Selecting from crystals of space group C2/m by density

We search among 13 crystals of space group C2/m for one with a density of 16.3 g/cm³ within 0.5 g/cm³, computing one candidate at a time with PET-OMat-S in UPET. Each candidate comes with a known mean atomic mass, as listed here:

| candidate | mean atomic mass (u) |
|---|---|
| ZnGa4Ni | 67 |
| Na3Ag2Cl5 | 46 |
| TiW3 | 150 |
| Y2ScAl2N5 | 35 |
| TaIr5 | 190 |
| Fe5Co2 | 57 |
| CrAl8Mo | 36 |
| Co2NiPt | 93 |
| Li2VMn3O8 | 26 |
| VReSi4 | 58 |
| FeSe4 | 74 |
| AgAu3 | 175 |
| KNa2N9 | 18 |

The choice follows a trend seen in earlier results for crystals of space group C2/m. Those with a higher mean atomic mass mostly also have a higher density. For TaIr5, the first candidate, we obtain a density of 21.1 g/cm³. The result lies above the target. We move to a lower mean atomic mass and choose TiW3 (150 u), which yields 15.4 g/cm³. Drawing a straight line through the last two results, we expect the target at a mean atomic mass of about 156 u. The nearest candidate left is AgAu3 (175 u), which yields 16.2 g/cm³. The result lies within the tolerance. We take this crystal as the answer and end the search.